Adjusting strain along [11-20] under uniaxial stress to reach a chosen minimum direct gap in AlN (wurtzite)

Question: at which strain along [11-20] under uniaxial stress does the minimum direct gap of AlN (wurtzite) reach 4.217 eV, within 0.008 eV? Calculations with PBEsol in GPAW are used to find out. We can set up runs at -2.25, -1.5, -0.75 and 0 % and at no other setting.

Beginning with 0 %, the value comes out at 4.063 eV. First run used the outermost setting, and the value was too low. That leaves settings on one side only. Next: -1.5 %, which gives 4.167 eV. On a linear estimate the target lies at about -2.22 %. The closest setting that can be run is -2.25 %: 4.218 eV. Target reached, and the search ends after three runs.